## Finding the strain along [110] under uniaxial stress that gives ScInN2 (P4/mmm) a target maximum zone-centre phonon frequency without LO shift

The target is a maximum zone-centre phonon frequency without LO shift of 521.1 cm⁻¹ for ScInN2 (P4/mmm), within 1.0 cm⁻¹. We calculate with PET-OMat-S in UPET 0.3.1 to locate the strain along [110] under uniaxial stress that gives it. Runs are available at 0, +1.2, +2.4 and +3.6 % and at no other setting.

At 0 %, the first calculation yields 499.1 cm⁻¹. The opening run at the edge of the range returns a value below the target. That leaves settings on one side only, and +2.4 % comes next, with a result of 513.7 cm⁻¹. A straight line through the two latest points meets the target near +3.6 %. At +3.6 %, the closest available setting, we obtain 521.0 cm⁻¹. With this the search reaches 521.1 cm⁻¹ within the tolerance and stops.